### Which of the films with (001) faces has the wanted electron affinity?

Among 10 films with (001) faces, we look for one with an electron affinity of 6.7 eV, within 0.2 eV. We calculate candidates one by one with PBE+D3(BJ) in GPAW. Before these calculations, we relax the crystal structures with PBEsol. The table lists the band gap of every candidate, taken from earlier calculations.

<table>
<tr><th>candidate</th><th>crystal structure</th><th>film</th><th>band gap (eV)</th></tr>
<tr><td>LiSbS2(001)</td><td>C2/c</td><td>8.2 Å</td><td>0.45</td></tr>
<tr><td>GaInO3(001)</td><td>C2/m</td><td>11.8 Å</td><td>0.57</td></tr>
<tr><td>SiO2(001)</td><td>P4_12_12</td><td>10.6 Å</td><td>3.77</td></tr>
<tr><td>GeSnO4(001)</td><td>P2_1/c</td><td>9.8 Å</td><td>0.89</td></tr>
<tr><td>NaPF6(001)</td><td>Fm-3m</td><td>11.7 Å</td><td>7.12</td></tr>
<tr><td>GeO2(001)</td><td>rutile</td><td>11.6 Å</td><td>0.53</td></tr>
<tr><td>CaBr2(001)</td><td>Pnnm</td><td>4.3 Å</td><td>4.93</td></tr>
<tr><td>LiF(001)</td><td>rock salt</td><td>16.0 Å</td><td>6.82</td></tr>
<tr><td>SiGeO4(001)</td><td>P2_1/c</td><td>4.7 Å</td><td>4.34</td></tr>
<tr><td>Na2CdSnS4(001)</td><td>I-42m</td><td>13.1 Å</td><td>0.75</td></tr>
</table>

The choice follows a trend seen in earlier results for films with (001) faces. Those with a larger band gap mostly have a smaller electron affinity.

We begin the search with NaPF6(001) and obtain 2.2 eV.

Since the value lies below the target, we move to a smaller band gap and take GeSnO4(001), at 0.89 eV. It yields 6.6 eV.

This is the crystal we are looking for, so the search stops here.